For Zr2Ni (I4/mcm), the thickness of a film with (101) faces is sought at which the mean nearest-neighbour distance equals 2.642 Å, within 0.006 Å. Calculations with PBE, carried out in VASP, provide the answer. Calculations can be performed only at the following settings: 4.1, 6.1, 8.2 and 10.2 Å.

At 8.2 Å, the starting point, the result is 2.621 Å.

The value falls short of the target. One run alone does not indicate the direction of change, so a further run follows at 6.1 Å, giving 2.618 Å.

The preceding step led away from the target. At 10.2 Å, on the other side, the value obtained is 2.641 Å.

The deviation from the target is within the tolerance, and the search ends here.